For LaAlO3 (cubic perovskite), the aim is a mean nearest-neighbour distance of 2.1060 Å, within 0.0020 Å. The biaxial strain in the (111) plane is varied, and each setting is calculated with PBE in GPAW. Runs can be carried out at 0, +1.5, +3 and +4.5 %, and at no other setting.

The first setting tried is 0 %. It gives 2.0679 Å. The value so far is too low. It is known that stretching a crystal usually moves its atoms apart. The next run therefore uses +1.5 %, which gives 2.0800 Å.

Drawing a straight line through the two latest points places the target near +4.7 %. The run is made at +4.5 %, the nearest available setting, and gives 2.1061 Å. With this value the target is reached within the tolerance. The search is complete.

For reference, the runs are listed below. The order follows the sequence of the calculations.

\begin{tabular}{lr}
\hline
strain (\%) & mean nearest-neighbour distance (Å) \\
\hline
0 & 2.0679 \\
1.5 & 2.0800 \\
4.5 & 2.1061 \\
\hline
\end{tabular}